This memo records a search for the biaxial strain in the (0001) plane at which ZrIN (R-3m) has a density of 6.129 g/cm³, within 0.007 g/cm³, using r2SCAN+rVV10 in VASP 6.6.1. Only the settings -1.5, -1, -0.5 and 0 % can be run.

At 0 %, the first result is 6.086 g/cm³. Status: too low. Because stretching a crystal usually lowers its density, the search moves to -1 %, which yields 6.177 g/cm³. A straight line through the last two runs reaches the target at about -0.47 %. The nearest available setting is -0.5 %, which gives 6.131 g/cm³. This satisfies the tolerance, so no further runs are needed. Total: three runs.